# Finding the biaxial strain in its plane that gives MgCdCl4 (single layer) the wanted electron affinity

Using VASP with PBE+D3(BJ), I searched for the biaxial strain in its plane at which the electron affinity of MgCdCl4 (single layer) comes to 3.86 eV, within 0.02 eV. The settings we could run are 0, +0.8, +1.6 and +3.2 %. Nothing in between was computed.

First run at 0 %: 3.71 eV. The value from the first run is too low, and that run used the end setting of the range. So the only settings worth trying are on the opposite side. With +1.6 % the result is 3.81 eV. Right direction, not far enough yet. Going on to +3.2 % gives 3.92 eV. Between +1.6 % and +3.2 % there is no other setting, and the target of 3.86 eV sits between their results. Neither is within the tolerance. The nearer one is +1.6 %, giving 3.81 eV. Drawing a straight line between the two gives about +2.33 % for the target.